# Finding the pressure that gives Ag2AuBi2 (Cmce) a chosen volume per atom

The aim here is a volume per atom of 22.18 Å³ for Ag2AuBi2 (Cmce), to within 0.03 Å³, by adjusting the pressure. Each trial is a calculation with PET-OMAD-S in UPET 0.3.1. It helps to keep in mind that the calculations cover just 0, 0.5, 1 and 2 GPa, and nothing beyond these settings.

The search opens at 0 GPa, with a result of 22.46 Å³. It is known that pressure lowers the volume per atom. Because the result obtained so far is too high, the next run uses 0.5 GPa, and it yields 22.31 Å³. Following a straight line through the latest two runs leads to roughly 0.93 GPa. At 1 GPa, the closest setting, the value is 22.18 Å³. The target of 22.18 Å³ has now been reached closely enough, and the search finishes after three runs.